We want to find the biaxial strain in the (100) plane at which ReMo3Se3S5 (Cm) has a strain normal to the plane of 0.720 %, give or take 0.090 %. To do so, we run calculations with PBE+D3(BJ) in VASP. Only the following settings can be computed: -2.4, -1.2, +1.2 and +2.4 %.

The search opens at -1.2 %, with a result of 0.535 %.

The value so far is too low. Since a crystal that is stretched in a plane usually gets thinner across it, the next setting to try is -2.4 %, on the side this points to. It gives 0.974 %. The search ends without a match. Between -2.4 % and -1.2 %, which sit next to each other among the available settings, the result passes through 0.720 %, but neither run lands close enough. Of the two, -1.2 % comes nearest, at 0.535 %. Interpolating in a straight line suggests the target would be reached at about -1.7 %.